We look among 11 crystals of space group Pm for a mean nearest-neighbour distance of 2.76 Å within 0.03 Å, calculating one candidate after another with HSE06 in VASP 6.6.1. The mean atomic mass, already known, is listed for each candidate:

| candidate | mean atomic mass (u) |
|---|---|
| Cu3AgSb4S8 | 65.13 |
| BiSb2As5Te6 | 113.77 |
| Pb8TeSe3S4 | 134.40 |
| Sc3AlGa4As8 | 65.01 |
| Mg3ZnSe2S2 | 45.04 |
| Bi3As5Te6 | 126.22 |
| Ba4ClF7 | 59.81 |
| Si3Sn3N8 | 39.46 |
| Sc2AlGa4InAs8 | 69.37 |
| ZnCd3Te2SeS | 96.11 |
| SiSn5N8 | 52.41 |

The choice is guided by earlier results for crystals of space group Pm: a higher mean atomic mass mostly means a larger mean nearest-neighbour distance.

The first run, for ZnCd3Te2SeS, gives 2.61 Å. Too low, hence BiSb2As5Te6, with mean atomic mass 113.77 u, which is higher. It gives 2.74 Å. The result meets 2.76 Å within the tolerance, and this crystal is the one looked for.